We seek the biaxial strain in the (100) plane at which VPtSe4 (C2/m) has a mean nearest-neighbour distance of 2.500 Å, within 0.001 Å. The answer comes from PBE+D3(BJ) calculations in GPAW. The calculations can be done at -2.4, -1.6, -0.8 and 0 % only.

At 0 %, the first run yields 2.509 Å. The value so far is too high. It is known that stretching a crystal usually moves its atoms apart. The next run therefore used −0.8 % and gave 2.504 Å. The last two runs suggest, on a straight line, about −1.44 %. So the next run is at −1.6 %, the nearest setting. It gives 2.500 Å. This is within the tolerance, and the search ends.

The runs are collected below in the order in which they were done.

| strain (%) | mean nearest-neighbour distance (Å) |
|---|---|
| 0 | 2.509 |
| −0.8 | 2.504 |
| −1.6 | 2.500 |